Finding the pressure that gives Al2Au (antifluorite) a chosen density

For Al2Au (antifluorite), we look for the pressure that gives a density of 7.90 g/cm³ (within 0.04 g/cm³). Calculations with MS2 in GPAW will tell us. Runs are possible at 0, 4, 8, 12 and 16 GPa, and at no other setting.

Run one, at 0 GPa, gives 7.66 g/cm³. Physics tells us that pressure raises the density. The value is too low, so we step to 8 GPa. The result is 8.13 g/cm³.

From a straight line through the last two results, we expect the target near 4.1 GPa. The nearest setting on offer is 4 GPa. There we get 7.91 g/cm³. This is close enough to the target of 7.90 g/cm³. We stop here.

Here is the full list of runs. The order is the order of calculation.

```
pressure (GPa)  density (g/cm³)
0                          7.66
8                          8.13
4                          7.91
```